We search 12 crystals of three elements for a longitudinal speed of sound of 3.0 km/s, with a tolerance of 0.1 km/s, calculating one candidate at a time with PET-OMAD-S in UPET 0.3.1. The table below lists the mean nearest-neighbour distance of every candidate, taken from earlier calculations.

```
candidate,structure,mean nearest-neighbour distance (Å)
Ti2WN3,I4/mmm,2.1019
Zn2AsH,P4/mmm,2.1434
GaInN2,P-4m2,2.0158
ZnHg2Te3,I-4m2,2.7334
GaAlSb2,Pmc2_1,2.6469
GaIn2N3,P-3m1,2.2349
Pt2BrN,P-4m2,2.1609
AlB5N6,P31m,1.5877
LiNO3,R-3c,1.4316
In6SbAs5,Cm,2.6494
TaSiC2,P6_3mc,1.9564
Zn3CdO4,Cm,1.9925
```

For crystals of three elements, previous calculations suggest that as the mean nearest-neighbour distance rises, the longitudinal speed of sound tends to fall. We choose the next candidate on that basis.

For Pt2BrN, the first candidate, the calculated longitudinal speed of sound is 3.6 km/s.

The value lies above the target, and the next choice is therefore GaIn2N3, with a larger mean nearest-neighbour distance of 2.2349 Å. Its result is 6.1 km/s.

The result for GaIn2N3 moved away from the target, against the rule of thumb, so the mean nearest-neighbour distance is not all that matters. The search continues. To bring the value down, we pick a crystal with a larger mean nearest-neighbour distance: In6SbAs5, at 2.6494 Å. This gives 3.9 km/s.

The result is above the target, so we move to a crystal with a larger mean nearest-neighbour distance. We choose ZnHg2Te3 (2.7334 Å), which gives 2.9 km/s.

That matches the target of 3.0 km/s within the tolerance, and the search is complete after four runs.